The question considered here is which biaxial strain in the (010) plane brings the density of Si2GeSnO8 (Pm) to 5.405 g/cm³, to within 0.020 g/cm³. It is answered by calculations in VASP with PBE. Runs were possible at -2, -1, 0, +1 and +2 % only, and the discussion below is confined to these settings.

Beginning at 0 %, the first run returns 5.447 g/cm³.

At +1 %, the calculation gives 5.372 g/cm³. This setting was selected because the preceding value was too high and because stretching a crystal usually lowers its density.

Although the target of 5.405 g/cm³ falls between the results obtained for 0 % and +1 %, which are neighbouring settings, neither result lies within the tolerance. Of the two, +1 % comes closest, giving 5.372 g/cm³. A straight line drawn between the two results would meet the target at roughly +0.6 %.